Target volume per atom: a search among crystals of space group R3 that contain oxygen

The question is which of 10 crystals of space group R3 that contain oxygen has a volume per atom of 14.635 Å³, within 0.100 Å³. We calculate the volume per atom one candidate at a time with MACE-MPA-0 in MACE. The mean atomic mass of each candidate is already known and is listed below.

```
candidate  mean atomic mass (u)
Ti3AlO6                    26.7
TiZn2SnO6                  39.3
LuY2ScO6                   49.4
Hf2FeCuO6                  57.2
ZnPbBi2O6                  78.7
TiMn3O6                    30.9
Sc2TiInO6                  34.9
MgZn4CdO6                  41.2
Li7NbO6                    17.0
NaLiIr2O6                  51.0
```

The choice is guided by earlier results for crystals of space group R3 that contain oxygen, where a higher mean atomic mass usually came with a larger volume per atom. We start with Ti3AlO6. Its volume per atom is 10.158 Å³. Too low. Next is ZnPbBi2O6, whose mean atomic mass is higher at 78.7 u, and it gives 14.679 Å³. That matches the target of 14.635 Å³, and the search ends with this crystal.